To answer at which share of Se replaced by S the mean nearest-neighbour distance of VTl3Se4 (I-43m) reaches 2.542 Å within 0.005 Å, runs with MACE-MPA-0 in MACE are carried out. Only the settings 0, 25, 50 and 75 % were available for the runs.

With 25 % as the first setting, the result is 2.556 Å. One run does not reveal in which direction a lower value lies, so a second run is made at 75 %. The result is 2.524 Å. According to a linear estimate from the last two runs, the target lies near 47 %. The closest available setting, 50 %, gives 2.540 Å. The tolerance is satisfied at this point, which concludes the search.

The table below lists all runs described above, in the order in which they were carried out.

```
share replaced (%)	mean nearest-neighbour distance (Å)
25	2.556
75	2.524
50	2.540
```